The question here is at which strain along [100] under uniaxial stress the volume per atom of MgSiO3 (Pnma) reaches 8.16 Å³, within 0.01 Å³. Calculations with PBEsol in VASP are used to answer it. Runs are possible at -0.75, 0, +0.75 and +1.5 % and at no other setting.

A first run at 0 % gives 8.19 Å³.

The value so far is too high. Since stretching a crystal usually gives it more volume, the next run moves to -0.75 %, which gives 8.16 Å³. That is within the accepted range of the target, so the search finishes here.